The task is to find a pressure for Fe2Co3Au3 (Pmmm). At that pressure, the mean nearest-neighbour distance should be 2.592 Å, within 0.003 Å. Calculations with PBE in Quantum ESPRESSO 7.5 answer this. The settings at which a calculation may be performed are restricted to 0, 4, 8 and 16 GPa.

Start at 0 GPa. The result is 2.625 Å.

So far the result was too high. It is known that pressure usually brings the atoms closer together. That pointed to 4 GPa as the next setting. The run gave 2.608 Å.

The last two runs give a straight line. That line hits the target at roughly 7.8 GPa. So the next run is at 8 GPa. It yields 2.593 Å.

This is within the tolerance. The search ends here.